This search looks for the biaxial strain in the (0001) plane at which the volume per atom of AlGaO3 (R3m) equals 10.08 Å³, with a tolerance of 0.03 Å³. The calculations are done with MACE-MPA-0 in MACE. Calculations are available only at -2, -1, 0, +1 and +2 %.

The search begins at 0 %, which gives 9.95 Å³.
The value so far is too low. Since stretching a crystal usually gives it more volume, the next setting is +1 %. It gives 10.09 Å³.
The search ends here, after two runs. The result is within the tolerance.
Interpolation between the runs gives about +0.93 % for a value of exactly 10.08 Å³.